The strain along [001] under uniaxial stress that brings Sr2NbRuO6 (P4/mmm) to a chosen transverse strain

The goal is to find the strain along [001] under uniaxial stress at which the transverse strain of Sr2NbRuO6 (P4/mmm) comes to -0.25 %, give or take 0.05 %. The tool for this is PBEsol, run in VASP. Runs were possible at a fixed set of values, namely -2, -1, +1 and +2 %.

The search begins at +2 %, which gives -0.49 %. A known effect guides the next step: a crystal that is stretched in one direction usually shrinks across it. The value so far is too low. So the search moves to +1 %. That run gives -0.26 %. It lies within the tolerance of the target. No further run is needed.